### Searching crystals that contain selenium for a target volume per atom

This section searches 14 crystals that contain selenium for one whose volume per atom is 33.09 Å³, within 0.60 Å³. Each candidate is calculated in turn with PET-OMat-S in UPET 0.3.1. The mean atomic mass of each candidate is already known and is listed below.

```json
[
  {"candidate": "ZnCu2SiSe4 (I-4)", "mean atomic mass (u)": 67.06},
  {"candidate": "ZnBePbSe3 (P3m1)", "mean atomic mass (u)": 86.42},
  {"candidate": "Mg2GeSe3 (P-3m1)", "mean atomic mass (u)": 59.69},
  {"candidate": "Mg3Zn5SeS7 (P3m1)", "mean atomic mass (u)": 43.95},
  {"candidate": "CoAuSe2C2 (Pc)", "mean atomic mass (u)": 72.98},
  {"candidate": "Ni3SeS (R3)", "mean atomic mass (u)": 57.42},
  {"candidate": "Cu3AsSe4 (I-42m)", "mean atomic mass (u)": 72.68},
  {"candidate": "CdHSeCl (P6_3mc)", "mean atomic mass (u)": 56.96},
  {"candidate": "Hf3PbSe8 (Cmmm)", "mean atomic mass (u)": 114.54},
  {"candidate": "MgCd3SeS3 (P3m1)", "mean atomic mass (u)": 67.09},
  {"candidate": "ZrSnSe4 (Cmmm)", "mean atomic mass (u)": 87.64},
  {"candidate": "CdHgTeSe (P222_1)", "mean atomic mass (u)": 129.89},
  {"candidate": "Zr4Se3S (Pm-3m)", "mean atomic mass (u)": 79.23},
  {"candidate": "MgSc4CdSe8 (F-43m)", "mean atomic mass (u)": 67.74}
]
```

The search is guided by earlier results for crystals that contain selenium, in which those with a higher mean atomic mass mostly also have a larger volume per atom. The search starts with MgCd3SeS3, which gives a volume per atom of 26.33 Å³. This is too low, so a crystal with a higher mean atomic mass is next: ZnBePbSe3, whose mean atomic mass is 86.42 u. It gives 25.50 Å³. The result for ZnBePbSe3 moved away from the target, against the rule of thumb, so the mean atomic mass is not all that counts. The search continues. With the value too low, a candidate with a higher mean atomic mass follows. CdHgTeSe, whose mean atomic mass is 129.89 u, gives 33.44 Å³. This crystal is the one that was looked for, and the search ends after three runs.